Which of 11 crystals that contain hafnium has a density of 12.206 g/cm³, within 0.400 g/cm³? To answer this, the density is calculated with PBEsol in VASP for one candidate after another. The following table gives the mean atomic mass of every candidate. These values are known beforehand.

\begin{tabular}{lr}
\hline
candidate & mean atomic mass (u) \\
\hline
Ca2HfSnO6 (I4/m) & 47 \\
HfTa3 (Cmmm) & 180 \\
HfSi (CsCl type) & 103 \\
Mg2ZrHfO6 (Fm-3m) & 41 \\
HfSi3PbO9 (P-6c2) & 44 \\
HfVS4 (Cmmm) & 60 \\
Hf3MoN4 (P-6m2) & 86 \\
HfPtSn (half-Heusler) & 164 \\
HfSnO4 (P2\_12\_12) & 60 \\
CaHfTe3 (Pnma) & 120 \\
HfTa2C3 (Immm) & 96 \\
\hline
\end{tabular}

Among crystals that contain hafnium, a higher mean atomic mass has mostly gone together with a higher density in earlier results, and the search uses this to choose the next candidate.

1. Starting with HfSnO4, the calculated density is 8.354 g/cm³.
2. Since the value is too low, the next choice is HfSi, with a higher mean atomic mass of 103 u. The result is 9.989 g/cm³.
3. A linear estimate puts the target at a mean atomic mass of about 161 u. Of the remaining crystals, HfPtSn comes closest with 164 u, and its calculation gives 12.334 g/cm³.

This crystal meets the requirement, and the search ends here.